Search over biaxial strain in the (100) plane for a chosen mean nearest-neighbour distance of Si3GeO8 (C2/m)

Aim of these runs: find the biaxial strain in the (100) plane at which the mean nearest-neighbour distance of Si3GeO8 (C2/m) comes to 1.8319 Å within 0.0005 Å. Method: rigid-ion Morse, program: LAMMPS. The settings available to me are -1, -0.5, 0, +0.5 and +1 %, and no others.

I start at 0 %, which gives 1.8268 Å. Stretching a crystal usually moves its atoms apart. With the current value too low, that points me to +0.5 %, and the run there gives 1.8320 Å. The run at +0.5 % gives 1.8320 Å, which meets the target. I stop here after two runs. From interpolation between the runs, 1.8319 Å itself would fall at about +0.490 %.